The aim here is to find the pressure at which the maximum zone-centre phonon frequency without LO shift of ZrB2 (P6/mmm) equals 750 cm⁻¹ to within 2 cm⁻¹. The calculations use PET-OMAD-S as implemented in UPET 0.3.1. Calculations are available only at 0, 2.5, 5, 7.5 and 10 GPa.

At 7.5 GPa, the starting point, the value is 775 cm⁻¹.

Since the result is too high and its dependence on the setting is not yet known, a second run follows at 2.5 GPa. It yields 751 cm⁻¹.

This satisfies the tolerance around the target 750 cm⁻¹, and the search concludes after two runs.